### Finding the biaxial strain in the (100) plane that gives Si3Ge (P-4m2) a chosen strain normal to the plane

Target: a strain normal to the plane of -1.200 % for Si3Ge (P-4m2), within 0.200 %, reached by adjusting the biaxial strain in the (100) plane. Method: PBEsol, in VASP. Calculations are available only at the following settings: -3, -1.5, +1.5 and +3 %.

We begin at +1.5 %, which yields -0.706 %. Because a crystal that is stretched in a plane usually gets thinner across it, a result that is too high tells us which side to search next. The protocol takes +3 % and obtains -1.296 %. With this the target of -1.200 % is met within the tolerance, and the search is complete. Between the runs, an interpolation places the exact value of -1.200 % near +2.76 %.